**The share of Sn replaced by Pb at which FeSn2 (I4/mcm) reaches the lattice parameter c I was after**

For FeSn2 (I4/mcm), I searched for the share of Sn replaced by Pb that sets its lattice parameter c to 5.386 Å, within 0.010 Å, using SevenNet-l3i5 in SevenNet 0.13.0. I could only run the calculations at 0, 25, 50, 75 and 100 %, so the answer has to come from those settings.

At 75 %, the result is 5.578 Å. The value is above the target. With only one point I cannot yet tell the direction, so my second run is at 100 %, giving 5.621 Å. That made things worse, so the next run is at 50 %, on the opposite side. It gives 5.560 Å. I moved the right way but fell short, so next came 0 %, which gives 5.380 Å. That result lies within the tolerance, so four runs were all it took. Interpolated between the runs, the point of exactly 5.386 Å comes at about 1.7 %.

The table below lists every run I have just described, in the order in which I carried them out.

```json
[
  {"share replaced (%)": 75, "c (Å)": 5.578},
  {"share replaced (%)": 100, "c (Å)": 5.621},
  {"share replaced (%)": 50, "c (Å)": 5.560},
  {"share replaced (%)": 0, "c (Å)": 5.380}
]
```